Target mean nearest-neighbour distance of Li3BiS3 (R3c): scan over pressure

At which pressure does the mean nearest-neighbour distance of Li3BiS3 (R3c) come to 2.3976 Å, within 0.0100 Å? Runs with r2SCAN in the unnamed code were made to find out. Runs were possible only at the following settings: 0, 5, 10, 15 and 20 GPa.

A first run at 0 GPa gave 2.4238 Å. Because pressure usually brings the atoms closer together and the value so far was too high, the setting 5 GPa was tried next. It gave 2.3709 Å. Results for 0 GPa and 5 GPa, neighbouring settings, fell on either side of 2.3976 Å, both outside the tolerance, so no setting was found. The result for 0 GPa, 2.4238 Å, was the closest. On a straight line between the two results the target would be reached at about 2.5 GPa.